### Tuning the minimum direct gap of GaAs (wurtzite) by varying the biaxial strain in the (0001) plane

The aim was a minimum direct gap of 1.038 eV for GaAs (wurtzite), within 0.010 eV, by varying the biaxial strain in the (0001) plane. Calculations used r2SCAN in the unnamed code. Only -2.4, -1.2, 0, +1.2 and +2.4 % are available as settings for the runs.

At 0 %, the result is 0.967 eV. Since the result is too low, we tried +2.4 % to see the trend. It gives 0.685 eV. The step was in the wrong direction. A run at -1.2 %, on the other side, gives 1.039 eV. The target was 1.038 eV, and this result is within the tolerance. The search ended after three runs. An interpolation between the runs places exactly 1.038 eV at about -1.18 %.

The following table gives every run, in the order in which it was carried out.

| strain (%) | minimum direct gap (eV) |
|---|---|
| 0 | 0.967 |
| 2.4 | 0.685 |
| -1.2 | 1.039 |